### Screening crystals of the NiAs type by heat capacity at 300 K

The question is which of these 13 crystals of the NiAs type has a heat capacity at 300 K of 23.59 J/(K·mol of atoms), within 0.20 J/(K·mol of atoms). The heat capacity at 300 K is calculated with PET-OMAD-S in UPET, one candidate at a time.

For each candidate, the volume per atom from earlier calculations is as follows.

```
candidate  volume per atom (Å³)
TiAs                      17.05
AlRu                      13.76
AlRh                      13.83
CdSe                      22.65
VP                        12.87
PtSn                      20.00
AlAg                      16.10
NiTe                      17.91
CoBi                      17.98
NiS                       12.74
PdSb                      20.17
CdS                       20.03
TaN                       10.64
```

The choice follows a trend seen in earlier results for crystals of the NiAs type: those with a larger volume per atom mostly have a higher heat capacity at 300 K as well.

First up is PdSb. Its heat capacity at 300 K comes out at 24.79 J/(K·mol of atoms).

Too high. The next candidate is NiTe, whose volume per atom is smaller at 17.91 Å³, and it gives 24.88 J/(K·mol of atoms).

This run on NiTe did not follow the expected trend, so the volume per atom is not the only thing that counts. The search continues. To bring the value down, the next candidate has a smaller volume per atom: AlAg (16.10 Å³). The result is 23.59 J/(K·mol of atoms).

That is within the tolerance, so this crystal is the one being looked for.